### Selection by density among crystals that contain phosphorus

Of 11 crystals that contain phosphorus, the one whose density equals 5.09 g/cm³ to within 0.05 g/cm³ is to be identified. Calculations are done singly, with PBEsol using Quantum ESPRESSO 7.5.

For all candidates, the mean atomic mass is available in advance. The values are as follows.

```json
[
  {"candidate": "AlGa2SbP2 (I-4m2)", "mean atomic mass (u)": 58.36},
  {"candidate": "B12SbP (R3m)", "mean atomic mass (u)": 20.18},
  {"candidate": "GaInP2 (I-42d)", "mean atomic mass (u)": 61.62},
  {"candidate": "La2PS (P4/mmm)", "mean atomic mass (u)": 85.21},
  {"candidate": "AlGaPN (Cm)", "mean atomic mass (u)": 35.42},
  {"candidate": "AlIn3As2P2 (Pmm2)", "mean atomic mass (u)": 72.90},
  {"candidate": "Al4Sb3P (P-43m)", "mean atomic mass (u)": 63.02},
  {"candidate": "Ga2In2SbAsP2 (Pm)", "mean atomic mass (u)": 78.46},
  {"candidate": "Ga2In4As3P3 (P3m1)", "mean atomic mass (u)": 76.37},
  {"candidate": "AlIn3P4 (Pmmm)", "mean atomic mass (u)": 61.92},
  {"candidate": "Al4Sb3P (R3m)", "mean atomic mass (u)": 63.02}
]
```

For crystals that contain phosphorus, previous results indicate that the density is mostly higher when the mean atomic mass is higher. This is used to order the candidates.

1. Starting with Ga2In2SbAsP2, the result was 5.15 g/cm³.
2. Too high. Following the rule of thumb, Ga2In4As3P3 was chosen next for its lower mean atomic mass of 76.37 u, and it gave 5.08 g/cm³.

This identifies the crystal in question, and no further candidates were examined.